The aim is an electron affinity of 3.81 eV for MgCd3Se3S (R3m), within 0.02 eV, and the thickness of a film with (11-20) faces needed for it is determined by calculation (RPBE, SIESTA). The structures used here had been relaxed beforehand with PBEsol. Calculations can be carried out only at the following settings: 4.2, 6.4, 8.5 and 10.6 Å.

A first run was made at 4.2 Å, giving 3.31 eV.

The first run used an extreme setting and gave too low a value. The search can therefore proceed in one direction only, and 8.5 Å is selected next. The result is 3.80 eV. As the target is reached within the tolerance, the search is stopped. Two runs were made in all.